## Finding the biaxial strain in the (001) plane that gives V6O13 (C2/m) the wanted mean nearest-neighbour distance

The target is a mean nearest-neighbour distance of 1.7907 Å for V6O13 (C2/m), within 0.0006 Å, and the setting to be found is the biaxial strain in the (001) plane. All runs use CHGNet 0.3.0 in the chgnet package. Calculations can be run only at the following settings: -1.5, -1, -0.5 and 0 %.

We start at 0 %, which gives 1.7952 Å. The value so far is too high. Since stretching a crystal usually moves its atoms apart, the next run moves to -1 %, which gives 1.7866 Å.

A straight line through the last two runs reaches the target at about -0.52 %. The nearest available setting is -0.5 %, which gives 1.7906 Å. The value falls within the tolerance of the target, which completes the search in three runs.